We searched among 11 crystals that contain sulfur for one with a maximum zone-centre phonon frequency without LO shift of 434 cm⁻¹, within 8 cm⁻¹, calculating the maximum zone-centre phonon frequency without LO shift with PET-MAD-S 1.6+D3(BJ) in UPET for one candidate at a time. The following table gives, for each candidate, the volume per atom known from earlier calculations.

```
candidate    structure  volume per atom (Å³)
As4Se3SI4           Pm                 28.71
WMoSe3S             Pm                 20.12
Bi6Te3Se4S2        P-1                 30.11
BeAl2P2S         P-6m2                 18.37
Sn3SeS5           P3m1                 23.38
Al4Te2SeS         P3m1                 26.97
Ge2Sn2Se7S          Cm                 24.11
BeCdSeS           P3m1                 20.62
Hf3Se2S4          P3m1                 23.21
AlCd2AgS4        I-42m                 22.85
Mg3CdSeS3         P3m1                 23.81
```

For crystals that contain sulfur, a larger volume per atom has mostly been found alongside a lower maximum zone-centre phonon frequency without LO shift in earlier results, which informed the order in which candidates were examined.

1. We began with Mg3CdSeS3, for which the calculation yields 401 cm⁻¹.
2. This is below the target, so we turned to a crystal with a smaller volume per atom, namely Sn3SeS5 (23.38 Å³), which gives 366 cm⁻¹.
3. The result for Sn3SeS5 did not follow the expected trend and moved away from the target, a reminder that the volume per atom is not all that matters. The search went on from there. As the value lies below the target, the search continued with AlCd2AgS4, which has a smaller volume per atom of 22.85 Å³ and gives 436 cm⁻¹.

With agreement within the tolerance, this crystal is the one sought, found after three runs.